**Which biaxial strain in the (001) plane gives Nb2O5 (C2/m) the in-plane stress we want?**

For Nb2O5 (C2/m), which biaxial strain in the (001) plane gives an in-plane stress of 3.791 GPa, within 0.700 GPa? I find out by running PBE calculations in GPAW 26.7.0. Keep in mind that the calculations cover just -2, -1, +1 and +2 %. Values in between were not computed.

The first calculation is at +2 %. It gives 7.342 GPa. The current result is too high. I use the fact that more stretching needs more tensile stress to choose the side, and run +1 %. The result is 3.703 GPa.

This is within the tolerance of the target, so I stop here after two runs. Between the runs, an interpolation puts the exact value of 3.791 GPa at about +1.02 %.